Among 9 crystals of three elements, we look for one with a shear modulus of 147.04 GPa ± 4.00 GPa. Candidates are calculated one by one with PBEsol in GPAW.

Each candidate's mean nearest-neighbour distance is already available from earlier calculations, as shown here.

| candidate | structure | mean nearest-neighbour distance (Å) |
|---|---|---|
| ZnCd2Te3 | P3m1 | 2.712 |
| Nb2AsP | Imm2 | 2.541 |
| Ti2ZnSi | Pmmm | 2.707 |
| ScIn2N3 | P-3m1 | 2.280 |
| Lu2Si2O7 | Fd-3m | 1.887 |
| Al2AsP | Pmn2_1 | 2.392 |
| Cs2PtCl6 | Fm-3m | 2.610 |
| Al4SbAs3 | P3m1 | 2.488 |
| GaAlAs2 | Pmc2_1 | 2.457 |

Earlier results for crystals of three elements show that those with a larger mean nearest-neighbour distance mostly have a lower shear modulus. This guides the choice.

1. For Nb2AsP, the first candidate, the calculated shear modulus is 107.97 GPa.
2. Since the value falls short of the target, we pick Al2AsP, with a smaller mean nearest-neighbour distance of 2.392 Å. Its result is 42.38 GPa.
3. The result for Al2AsP moved away from the target, against the rule of thumb, so the mean nearest-neighbour distance is not all that counts. The search continues. To raise the value, the next choice has a smaller mean nearest-neighbour distance: Lu2Si2O7, with 1.887 Å, giving 145.25 GPa.

With this result, the crystal fits the target of 147.04 GPa, and no further candidates are needed. The search took three runs.